We want the strain along [0001] under uniaxial stress at which CdAs2O6 (P-31m) has a minimum optical phonon frequency of 126 cm⁻¹, with a tolerance of 1 cm⁻¹. Each run is a PBEsol calculation in VASP 6.6.1. Runs can be done at 0, +0.75, +1.5 and +2.25 %, and at no other setting.

Starting at 0 %, the calculation gives 133 cm⁻¹.

The result of the first run, made at the edge of the range of settings, was above the target. This leaves settings on one side only. Of these, +1.5 % is run next, with the result 126 cm⁻¹.

This result is within the tolerance, and the search ends after two runs.